Target: a lattice parameter b of 4.6102 Å for Sr2PtS2O2 (Imm2), within 0.0070 Å. The pressure is varied. Runs use PBE in GPAW 26.7.0. Runs are available only at 0, 3, 6 and 9 GPa.

The first run is at 3 GPa. It gives 4.5551 Å. The value is too low, and pressure usually shortens the lattice parameters. So 0 GPa comes next. It gives 4.6066 Å. This meets the target of 4.6102 Å. No further runs.